Selecting one of the crystals of two elements by its minimum direct gap

I want to find which of the 9 crystals of two elements reaches a minimum direct gap of 1.21 eV, within 0.20 eV. To answer this I calculate one candidate at a time with PBEsol+D3(BJ) in VASP. Structural relaxation was done separately, with r2SCAN+D3(BJ), before the calculations reported here.

For each candidate I already have the mean atomic mass:

| candidate | structure | mean atomic mass (u) |
|---|---|---|
| C5F4 | P2_1/c | 15.12 |
| SnF4 | C2/c | 38.94 |
| C5Br4 | P2_1/c | 42.19 |
| In2S3 | Cmc2_1 | 65.16 |
| In2Se3 | Cmc2_1 | 93.31 |
| C5Cl4 | P2_1/c | 22.43 |
| GeF4 | C2/c | 29.72 |
| In2O3 | Cmc2_1 | 55.53 |
| SiF4 | C2/c | 20.82 |

Earlier results for crystals of two elements show that those with a higher mean atomic mass mostly have a smaller minimum direct gap. This relation guides the choice among the candidates. For In2Se3, the first candidate, I get 0.65 eV. Below the target, so next comes In2S3, whose mean atomic mass is lower at 65.16 u. It gives 1.28 eV. The result meets the target value 1.21 eV, so this is the crystal I was looking for.